## Searching crystals of space group C2/m that contain oxygen for a target band gap

Which of 8 crystals of space group C2/m that contain oxygen reaches a band gap of 2.5 eV, to within 0.1 eV? Candidates are calculated in turn with PBE+U in VASP. Before these calculations, the geometries were relaxed with PBEsol. The table gives the known mean atomic mass of every candidate.

| candidate | mean atomic mass (u) |
|---|---|
| ScGa2Cu3O6 | 39.3 |
| In3Cu5O4 | 60.5 |
| Li4NbAu3O8 | 52.5 |
| BiFeO3 | 62.6 |
| Ca2TiMn2O8 | 28.1 |
| Ca2Ti2MnO8 | 27.6 |
| ZnSnO3 | 46.4 |
| La2AlFeO6 | 45.7 |

Earlier results for crystals of space group C2/m that contain oxygen show that those with a higher mean atomic mass mostly have a smaller band gap, and this guides the choice of candidates. The search opens with Ca2TiMn2O8, at 1.7 eV. Since the result falls short of the target, the next choice is Ca2Ti2MnO8, whose mean atomic mass of 27.6 u is lower. It yields 2.5 eV. This crystal meets the target of 2.5 eV, so the search ends after two runs.